# A prescribed density for W2Sn2Se5S3 (P3m1) and the pressure required to reach it

It is asked at which pressure the density of W2Sn2Se5S3 (P3m1) reaches 7.90 g/cm³, within 0.05 g/cm³. The question is answered by calculations with PBE+D3(BJ) in VASP. The settings open to calculation are restricted to 0, 2, 4, 6 and 8 GPa.

The first run, at 0 GPa, gives 7.18 g/cm³. The value obtained so far is too low. Since pressure raises the density, the next run is made at 4 GPa, which gives 7.70 g/cm³. A linear estimate from the last two runs places the target at about 5.5 GPa. The run is therefore made at 6 GPa, the nearest available setting, and yields 7.90 g/cm³. This value lies within the tolerance of the target, so the search is concluded after three runs.